Screening crystals that contain oxygen for a specified effective electron mass

We look among 12 crystals that contain oxygen for one whose effective electron mass equals 1.192 mₑ to within 0.060 mₑ. Each candidate in turn receives an LDA+U calculation in SIESTA. All structures enter these calculations after a prior relaxation with r2SCAN. Earlier calculations give the band gap of each candidate, as the following table lists.

| candidate | structure | band gap (eV) |
|---|---|---|
| TiGe3O8 | C2/m | 1.947 |
| Sr2HfTiO6 | P4mm | 2.797 |
| ZrSi2GeO8 | P-1 | 2.351 |
| TiO2 | P6_3/mmc | 3.614 |
| SiGeO4 | I-4 | 4.914 |
| ZrHfO4 | Pc | 3.746 |
| Ba2TiPbO6 | P4/mmm | 0.515 |
| HfSnO4 | Pnc2 | 2.842 |
| TiO2 | I4_1/amd | 2.337 |
| MgZrO3 | P4mm | 2.328 |
| MgSnO3 | P4mm | 1.201 |
| HfTiO4 | Pc | 3.098 |

For crystals that contain oxygen, previous results indicate that band gap and effective electron mass mostly rise together, so that a larger band gap points to a larger effective electron mass. This serves as a guide in the search.

We take HfSnO4 first and obtain an effective electron mass of 0.430 mₑ. This result is too low, so we turn to a crystal with a larger band gap: SiGeO4, whose band gap is 4.914 eV. It gives 1.138 mₑ. This crystal matches the target 1.192 mₑ and ends the search after two runs.